**The maximum zone-centre phonon frequency without LO shift of crystals that contain nickel and the search for a target value**

Sought: a crystal among 11 crystals that contain nickel with a maximum zone-centre phonon frequency without LO shift of 288.35 cm⁻¹, to within 7.00 cm⁻¹. Calculations use SevenNet-0 in SevenNet 0.13.0, one candidate after another. Each candidate's mean nearest-neighbour distance is known from earlier calculations and appears in the following table.

| candidate | structure | mean nearest-neighbour distance (Å) |
|---|---|---|
| CoNiB | Fmmm | 2.122 |
| Hf2TaNi2Si3 | Cm | 2.427 |
| FeNi3 | Cu3Au type | 2.499 |
| CoNi8 | I4/mmm | 2.476 |
| NiSi2 | fluorite | 2.354 |
| NiW3 | Fm-3m | 2.693 |
| Co6NiPt | P4/mmm | 2.489 |
| Al4CoNiRu2 | R-3m | 2.523 |
| FeNiSiGe | P2_1 | 2.353 |
| NiPt2IrSi4 | Pm | 2.404 |
| BaZrNi2Sb2 | R3m | 2.690 |

The choice rests on earlier results for crystals that contain nickel, in which a larger mean nearest-neighbour distance mostly comes with a lower maximum zone-centre phonon frequency without LO shift.

First up is Hf2TaNi2Si3, with a result of 420.55 cm⁻¹.

Too high, so the search moves to a larger mean nearest-neighbour distance. BaZrNi2Sb2, at 2.690 Å, gives 236.19 cm⁻¹.

The result is too low. Next is FeNi3, whose mean nearest-neighbour distance is smaller at 2.499 Å, and it gives 292.96 cm⁻¹.

Its result matches the target of 288.35 cm⁻¹ within the tolerance, and the search stops after three runs.